Using PW91 in GPAW, the electron affinity of 10 films with (001) faces is calculated one candidate at a time until one lies within 0.10 eV of 5.35 eV. The crystal structures were relaxed beforehand with PBE. The following table gives each candidate with its band gap, taken from earlier calculations.

```
candidate       crystal structure    film  band gap (eV)
MgHf2O5(001)                 Cmcm  10.5 Å          3.561
Ga2Ge2O7(001)                C2/c  13.9 Å          2.696
NaLuO2(001)              I4_1/amd   5.0 Å          2.744
Co2SbAsS2(001)               P2_1  17.2 Å          0.301
SnO2(001)                    Pbcn  10.6 Å          0.500
Ag2CO3(001)                P2_1/m  15.0 Å          0.788
NbInO4(001)                  P2/c   7.8 Å          2.282
SiO2(001)                  rutile   6.7 Å          2.101
WSBr(001)                   F-43m  10.1 Å          0.719
MgO(001)                rock salt  17.0 Å          3.634
```

For films with (001) faces, earlier results indicate that the electron affinity is mostly smaller where the band gap is larger. The choice of candidates follows this. We start with Ga2Ge2O7(001), which gives 4.72 eV. The result falls short of the target. The next candidate therefore has a smaller band gap: NbInO4(001) (2.282 eV), which gives 4.34 eV. NbInO4(001) does not follow the expected trend: its result moved away from the target. Other factors besides the band gap matter, and further candidates are calculated. Being below the target, this calls for a smaller band gap. SiO2(001), at 2.101 eV, gives 4.73 eV. This is too low, so a crystal with a smaller band gap is next: Ag2CO3(001), with a band gap of 0.788 eV. It gives 5.35 eV. This crystal meets the target of 5.35 eV within the tolerance, and the search stops.